### Finding a target minimum direct gap among crystals that contain iron

Among 12 crystals that contain iron, we look for one whose minimum direct gap equals 1.418 eV within 0.100 eV. VASP calculates the minimum direct gap at the HSE06 level for one candidate at a time. The crystal structures come from an earlier relaxation with PBE.

We have the mean atomic mass for all candidates in advance, as listed here.

| candidate | structure | mean atomic mass (u) |
|---|---|---|
| SrMg2FeH8 | P-3m1 | 17 |
| TaFeSb | half-Heusler | 120 |
| FePb2H6 | Fm-3m | 53 |
| ZrFeO3 | R3c | 39 |
| AlFe2BiO6 | R3 | 44 |
| Cs2CdFeC6N6 | Fm-3m | 37 |
| NaFeN | P6_3mc | 31 |
| FeTeSe | Pmn2_1 | 87 |
| Cs2CdFeGe6N6 | Fm-3m | 60 |
| CsFeTe2 | C2/c | 111 |
| NbAlFe2 | Heusler | 58 |
| YFeO3 | R-3c | 39 |

Earlier results for crystals that contain iron show that a higher mean atomic mass mostly goes with a smaller minimum direct gap. This guides the choice of the next candidate. The first calculation, for AlFe2BiO6, returns a minimum direct gap of 2.665 eV. The result exceeds the target. We move to a higher mean atomic mass and take Cs2CdFeGe6N6 (60 u), which yields 2.954 eV. Contrary to the guiding rule, Cs2CdFeGe6N6 lands further from the target. The mean atomic mass does not decide the outcome alone, and we go on. To bring the value down, we pick a crystal with a higher mean atomic mass, FeTeSe at 87 u. It gives 1.492 eV. This crystal satisfies the target of 1.418 eV within the tolerance, and the search closes after three runs.